The question was which of 13 crystals of space group P-6 that contain nitrogen has a Debye temperature of 492 K, within 8 K. The Debye temperature was calculated with MACE-MPA-0 in MACE 0.3.16, for one candidate at a time. The following table lists the mean atomic mass of each candidate, as already known:

| candidate | mean atomic mass (u) |
|---|---|
| Nb5VN6 | 49.96 |
| ZrWN2 | 75.77 |
| Hf3Ge3N8 | 61.82 |
| V3Al3N8 | 24.70 |
| TaNb4VN6 | 57.30 |
| HfTa2N3 | 97.07 |
| TiTaWN3 | 75.78 |
| TaNbN2 | 75.47 |
| Ti3Si3N8 | 24.28 |
| Ge3Sn3N8 | 49.01 |
| Si3Pb3N8 | 58.42 |
| Hf2Ti3CrN6 | 53.05 |
| Ta2VN3 | 75.81 |

Earlier results for crystals of space group P-6 that contain nitrogen show that those with a higher mean atomic mass mostly have a lower Debye temperature, and this was used to guide the choice of candidates.

The first calculation was done for TaNbN2 and gave a Debye temperature of 440 K. To bring the result up, Hf3Ge3N8 was taken next, as its mean atomic mass of 61.82 u is lower. It gave 255 K. Against the rule of thumb, Hf3Ge3N8 took the result further from the target. Evidently the mean atomic mass is not the only thing that matters, and the search went on. To bring the result up, Ti3Si3N8 was taken next, as its mean atomic mass of 24.28 u is lower. It gave 520 K. By a linear estimate through the last two results, the target lies at a mean atomic mass of about 28.25 u. Among the remaining candidates, V3Al3N8 is closest, at 24.70 u, and gave 496 K. The tolerance is met, so this is the crystal that was being looked for.